To find a crystal with a longitudinal speed of sound of 3.5 km/s (within 0.1 km/s) among 9 crystals that contain antimony, I ran PBE+D3(BJ) calculations in CP2K, one candidate after another. Here are the candidates with their mean atomic mass, which we already know:

| candidate | mean atomic mass (u) |
|---|---|
| Al2SbAs (P3m1) | 62.66 |
| InAlSb2 (I-42d) | 96.33 |
| AlBSbAs (R3m) | 58.62 |
| Al4Sb3As (P-43m) | 68.52 |
| AlBSbN (R3m) | 43.39 |
| InSb (zinc blende) | 118.29 |
| Ga2In2Sb3As (R3m) | 101.16 |
| AlGaSbAs (Pm) | 73.35 |
| AlInSbP (P3m1) | 73.63 |

Among crystals that contain antimony, a higher mean atomic mass usually goes with a lower longitudinal speed of sound, at least in earlier results. That steered which candidates I picked.

I started with AlInSbP, which came out at 4.7 km/s. With the result too high, I turned to Ga2In2Sb3As, which has a higher mean atomic mass (101.16 u), and obtained 3.7 km/s. That is too high, so the next candidate had a higher mean atomic mass: InSb, at 118.29 u. It gave 3.5 km/s. This crystal fits the target, so no further candidates needed checking.